### Finding the biaxial strain in the (001) plane that gives MoSi2 (I4/mmm) a set c-axis product of resistivity and mean free path

PBEsol calculations in the unnamed code are used to find the biaxial strain in the (001) plane at which MoSi2 (I4/mmm) has a c-axis product of resistivity and mean free path of 51.573 ×10⁻¹⁶ Ω m², to within 1.000 ×10⁻¹⁶ Ω m². The available settings are -2.4, -1.2, 0, +1.2 and +2.4 %, and no runs can be made at other values.

Starting at 0 %, the result is 41.430 ×10⁻¹⁶ Ω m².

Below target. To find the direction, a second run at -1.2 %: 36.595 ×10⁻¹⁶ Ω m².

On a straight line through the last two runs, the target falls at about +2.5 %. The run at +2.4 %, closest to that, gives 51.579 ×10⁻¹⁶ Ω m².

Result at +2.4 %: 51.579 ×10⁻¹⁶ Ω m², which meets the target.